We searched 10 crystals that contain antimony for a volume per atom of 19.16 Å³ within 0.60 Å³, running PBEsol in VASP on one candidate at a time.

For guidance, the mean atomic mass was already available for every candidate, as listed.

```
candidate    structure  mean atomic mass (u)
GaBSbP3           P3m1                  49.2
Ga3In2SbAs4         Cm                  86.0
SiSb            P6/mmm                  74.9
VFeCu2Sb2         P4mm                  79.6
MgCdSn2Sb4         I-4                 107.6
GaSbP2            Pmmn                  63.4
Y8Bi3SbS6        P-6m2                  91.8
In5Sb3PN           R3m                  98.4
In4SbP3          I-42m                  84.2
SrSiSb2           P3m1                  89.8
```

In earlier results for crystals that contain antimony, the volume per atom was mostly larger when the mean atomic mass was higher. The candidates were chosen with this in mind.

We started with SrSiSb2, which gave 32.89 Å³. This was too high, so the next candidate had a lower mean atomic mass: GaBSbP3, at 49.2 u. It gave 19.23 Å³. That matched the target of 19.16 Å³, so the search stopped after two runs.